At what strain along [010] under uniaxial stress does InPO4 (Pnma) reach a density of 4.646 g/cm³, within 0.006 g/cm³? To find out, I run calculations with PET-OMAD-S in UPET 0.3.1. The calculations can be set up at -2.4, -1.2, 0, +1.2 and +2.4 %, and at no other settings.

The run at +1.2 % comes out at 4.619 g/cm³.

So far the result is too low. It is known that stretching a crystal usually lowers its density. That points to 0 % as the next setting, and it gives 4.646 g/cm³. This lies within the tolerance of the target, so the search ends here.